### Selection of films with (0001) faces by surface energy

Which of 12 films with (0001) faces has a surface energy of 2.384 J/m², within 0.100 J/m²? The surface energy is calculated for one candidate at a time with PET-MAD-S 1.6+D3(BJ) in UPET.

Earlier calculations provide these values of the mean nearest-neighbour distance:

| candidate | crystal structure | film | mean nearest-neighbour distance (Å) |
|---|---|---|---|
| AlGaO3(0001) | R-3 | 4.4 Å | 1.8001 |
| Ge3N4(0001) | P6_3/m | 7.7 Å | 1.7870 |
| WSi2(0001) | P6_222 | 8.8 Å | 2.5146 |
| Sc2O3(0001) | P-3m1 | 5.5 Å | 2.1128 |
| Ga2O3(0001) | R-3c | 6.7 Å | 1.8581 |
| MoSn2(0001) | P6_222 | 7.4 Å | 2.8369 |
| Al2O3(0001) | R-3c | 4.4 Å | 1.7334 |
| LuF3(0001) | P-3c1 | 3.4 Å | 2.2246 |
| Si3N4(0001) | P6_3/m | 7.3 Å | 1.6702 |
| B6P(0001) | R-3m | 7.9 Å | 1.7222 |
| In2S3(0001) | R-3c | 5.8 Å | 2.4478 |
| Rh2O3(0001) | R-3c | 6.9 Å | 1.9597 |

The choice is guided by earlier results for films with (0001) faces. In these, a larger mean nearest-neighbour distance mostly comes with a lower surface energy. The first candidate is In2S3(0001). Its surface energy comes out at 0.488 J/m². Below the target. The search turns to Si3N4(0001), whose mean nearest-neighbour distance is 1.6702 Å, a smaller value. Its result is 3.239 J/m². The last two points, joined by a straight line, reach the target near a mean nearest-neighbour distance of 1.9119 Å. Rh2O3(0001) is the nearest candidate left (1.9597 Å). It gives 1.970 J/m². A straight line through the last two results puts the target at a mean nearest-neighbour distance of about 1.8653 Å. Of the candidates left, Ga2O3(0001) comes nearest, with 1.8581 Å. It gives 1.368 J/m². The run for Ga2O3(0001) went the wrong way. The mean nearest-neighbour distance evidently does not settle the outcome by itself. Because the last result is too low, B6P(0001) is chosen next for its smaller mean nearest-neighbour distance, 1.7222 Å. It yields 3.394 J/m². By a straight line through the last two results, the target lies at a mean nearest-neighbour distance of about 1.7899 Å. Among those not yet calculated, Ge3N4(0001) is closest, with 1.7870 Å. Its result is 2.462 J/m². The crystal meets the target. No further candidates are needed.